Finding the pressure at which WMoO6 (Imma) reaches a target volume per atom

The goal is a volume per atom of 13.68 Å³ for WMoO6 (Imma), within 0.03 Å³, by adjusting the pressure. The runs below were done with r2SCAN in VASP 6.6.1. Runs can be set up at 0, 2, 4 and 6 GPa, but not at any setting other than these.

I started at 0 GPa, which gives 14.08 Å³. Here it helps to recall that pressure lowers the volume per atom. The value is currently too high, so the next run uses 4 GPa and gives 13.70 Å³. That falls within the tolerance around the target, which ends the search.